Selecting a crystal with a set ionisation energy from films with (100) faces

Among 15 films with (100) faces, the workflow seeks one with an ionisation energy within 0.100 eV of 8.359 eV, calculating the ionisation energy with PBEsol in Quantum ESPRESSO for one candidate at a time.

From earlier calculations, the candidates have the following values of band gap:

```
candidate          crystal structure                     film  band gap (eV)
TiSnO4(100)                   Pmn2_1                    7.7 Å            1.5
AlPO4(100)                       I-4                    5.1 Å            5.7
In5SbAs4(100)                  I-4m2                    6.6 Å            0.2
RbNaLi2O2(100)                Pmn2_1                    6.9 Å            1.5
Zn3Hg3Te2Se4(100)                  –  11 Å, Te at the surface            0.5
Si2GeC(100)                   Pmn2_1                   10.1 Å            0.3
Mg2HgTe2Se(100)                 Imm2                    4.5 Å            1.8
Al2InSbAs2(100)                 Imm2                    4.2 Å            1.4
K2HgO2(100)                   I4/mmm                    3.9 Å            1.9
Pb2SeS(100)                   Pmn2_1                    6.4 Å            0.5
Zn5Te4Se(100)                   Imm2                    4.2 Å            2.4
YScO3(100)                      C2/m                   11.6 Å            3.7
MgZnCdO3(100)                   Imm2                    8.3 Å            1.0
Al2GaAs2P(100)                  Imm2                    9.9 Å            0.7
Zn3CdHgSe5(100)                 Imm2                    8.2 Å            1.2
```

For films with (100) faces, the ionisation energy is mostly higher where the band gap is larger, according to earlier results. The next candidate is chosen on this basis.

Starting with Zn5Te4Se(100), the result is 5.438 eV.

Too low. A candidate with a larger band gap is next, AlPO4(100) (5.7 eV), which gives 8.418 eV.

This crystal is the one sought, and the search ends.